## Searching among crystals of four elements for a target band gap

The question is which of 10 crystals of four elements reaches a band gap of 1.19 eV, to within 0.10 eV. Each candidate is calculated in turn using MS2 in VASP 6.6.1. Before these calculations, the structures were relaxed with a different method, PBEsol.

Each candidate's mean atomic mass is known in advance and is given in the following table.

```json
[
  {"candidate": "FeNiPdPt", "structure": "Pmmm", "mean atomic mass (u)": 104.01},
  {"candidate": "YAg2Te2F", "structure": "Cmmm", "mean atomic mass (u)": 96.47},
  {"candidate": "AlIn3SbP3", "structure": "R3m", "mean atomic mass (u)": 73.27},
  {"candidate": "TaNbCrN3", "structure": "Imm2", "mean atomic mass (u)": 61.31},
  {"candidate": "NbW3CN3", "structure": "Cm", "mean atomic mass (u)": 87.31},
  {"candidate": "KLi4TaO5", "structure": "P-1", "mean atomic mass (u)": 29.80},
  {"candidate": "SrCaTi2O6", "structure": "I-42m", "mean atomic mass (u)": 31.94},
  {"candidate": "SrCaNF", "structure": "R3m", "mean atomic mass (u)": 40.18},
  {"candidate": "TiNbSn2O6", "structure": "I4mm", "mean atomic mass (u)": 47.42},
  {"candidate": "RbAuIBr2", "structure": "P-1", "mean atomic mass (u)": 113.83}
]
```

For crystals of four elements, earlier results show that a higher mean atomic mass mostly goes with a smaller band gap, and the choice of candidates followed this trend.

The first candidate is TaNbCrN3, and its band gap comes out as 0.00 eV. Too low, so a crystal with a lower mean atomic mass is tried: SrCaNF, at 40.18 u, which gives 2.02 eV. The last two results give a linear estimate of about 48.86 u for the mean atomic mass. Among the candidates left, TiNbSn2O6 is closest with 47.42 u, and its result is 0.00 eV. We stopped after three runs because no untried candidate has a mean atomic mass between 40.18 u and 47.42 u. According to the results and the search rule, this is the range where the wanted crystal should lie. Among the computed crystals, SrCaNF was closest, at 2.02 eV.